K3IO (Pm-3m): lattice parameter a against pressure

Goal: the pressure where K3IO (Pm-3m)'s lattice parameter a comes to 5.107 Å, within 0.020 Å. Calculations are done with PET-OMAD-S in UPET 0.3.1. The choice of setting is limited to 0, 2, 4 and 6 GPa.

First run: 0 GPa. Result: 5.262 Å.

The result is too high. Recall that pressure usually shortens the lattice parameters. We therefore try 2 GPa and get 5.119 Å.

This meets the target 5.107 Å. No further runs are needed.